At what biaxial strain in the (0001) plane does the minimum direct gap of Zn3SeS2 (P3m1) come to 2.54 eV, within 0.01 eV? Calculations with HSE06@PBE in GPAW 26.7.0 answer this. The structures used here come from an earlier relaxation with PBEsol. The available settings are limited to 0, +1.2, +2.4 and +3.6 %.

The first calculation is done at 0 %. It comes out at 2.56 eV.
The value from the first run, made at one end of the range of settings, is too high. The remaining candidates all lie on one side of it. Taking +2.4 % next, we get 2.50 eV.
From a straight line through the previous two runs, the estimate is about +0.8 %. The next run is at +1.2 %, as near to it as we can get, giving 2.54 eV.
This is close enough to the target, and no further runs are needed.